Among 12 crystals that contain boron, the aim is to find one whose minimum direct gap equals 4.2 eV to within 0.1 eV. Candidates are calculated one after another with PBE+D3 in CP2K. The formation energy of the candidates, as obtained in earlier calculations, is summarised in the following table.

| candidate | structure | formation energy (eV/atom) |
|---|---|---|
| AlB5As6 | P-62m | 0.46 |
| GaBSbAs | R3m | 0.06 |
| AlB5N6 | Amm2 | −1.06 |
| In2B3N5 | Imm2 | −0.24 |
| Al2B2AsN3 | Pmm2 | −0.41 |
| B3SbAsP | P3m1 | 0.08 |
| InB6N7 | Fmm2 | −0.86 |
| Ba2HgB2O6 | R-3m | −2.27 |
| AlBAs2 | P3m1 | −0.02 |
| Ba3Mg2ZnB3O9F3 | R3 | −2.83 |
| AlBP2 | P3m1 | −0.29 |
| Al5B2As5P2 | R3m | −0.25 |

Among crystals that contain boron, a higher formation energy mostly goes with a smaller value of minimum direct gap, according to earlier results. The search makes use of this.

Starting with AlB5N6, the minimum direct gap is found to be 3.1 eV.

Because the result is too low, Ba2HgB2O6 is calculated next. Its formation energy of −2.27 eV/atom is lower, and it yields 1.4 eV.

The result for Ba2HgB2O6 moved away from the target, against the rule of thumb, so the formation energy does not account for everything. The search continues. Because the result is too low, Ba3Mg2ZnB3O9F3 is calculated next. Its formation energy of −2.83 eV/atom is lower, and it yields 4.1 eV.

With this result the search for a crystal matching 4.2 eV is complete.